# Search over the biaxial strain in its plane for a target film height of GaS (single layer)

To locate the biaxial strain in its plane giving a film height of 4.47 Å (within 0.02 Å) for GaS (single layer), a series of r2SCAN calculations was run in GPAW. The grid of settings comprised 0, +1.2, +2.4 and +4.8 % only.

The search began at 0 %, where the value was 4.60 Å.
A value that was too high came from the first run, which used an extreme setting. The remaining settings all lay on one side, so +2.4 % was taken next, with a result of 4.52 Å.
The straight line through the previous two runs crossed the target at about +3.9 %. At +4.8 %, the setting nearest to this, the value was 4.44 Å.
The search ended without a suitable setting. The results for the neighbouring settings +2.4 % and +4.8 % bracketed the target of 4.47 Å, yet both lay outside the tolerance. Of the two, +4.8 % came closest, giving 4.44 Å, and a straight line between them reached the target at roughly +3.9 %.